Which of the crystals of two elements has the wanted Fermi velocity

We look for a crystal among 9 crystals of two elements with a Fermi velocity of 9.427 ×10⁵ m/s. A result within 0.200 ×10⁵ m/s counts. Each candidate is calculated on its own with PBE in VASP.

Earlier calculations give the volume per atom for each candidate. They are listed in the table below.

| candidate | volume per atom (Å³) |
|---|---|
| SiPb3 (R3m) | 37.20 |
| InHg (R-3m) | 27.34 |
| Li2Zn (I4/mmm) | 16.37 |
| AlMo (P4/mmm) | 15.39 |
| NiAs (zinc blende) | 18.58 |
| Ti3Mn (Cmmm) | 15.33 |
| HgBi2 (P6/mmm) | 30.88 |
| MnHg (CsCl type) | 18.12 |
| MgN2 (I4/mmm) | 10.13 |

Earlier results for crystals of two elements show a trend. Those with a larger volume per atom mostly have a higher Fermi velocity. I used this to choose the next candidate. Our first candidate is Li2Zn, with a calculated Fermi velocity of 7.841 ×10⁵ m/s. That value is too low. We move to a larger volume per atom and take MnHg, whose volume per atom is 18.12 Å³. The result is 4.371 ×10⁵ m/s. MnHg did not behave as expected. Its result is further from the target. This shows that volume per atom is not the only factor. We keep searching. Since the result is too low, we look for a larger volume per atom. HgBi2 has 30.88 Å³. Its result is 9.548 ×10⁵ m/s. This is within the tolerance of the target. So this is the crystal we were looking for.